At which biaxial strain in the (100) plane does the volume per atom of In2Ge2O7 (C2/m) reach 12.385 Å³? A deviation of 0.020 Å³ is allowed. The runs use LDA in VASP 6.6.1. The settings at which a calculation may be performed are restricted to -3.6, -2.4, -1.2 and 0 %.

A first calculation at 0 % gives 12.843 Å³. So far the result was too high. It is known that stretching a crystal usually gives it more volume. That pointed to −2.4 % as the next setting. The run gave 12.546 Å³.

A linear estimate puts the target near −3.7 %. The nearest setting available is −3.6 %. There the result is 12.386 Å³. This is within the tolerance. The search ends here.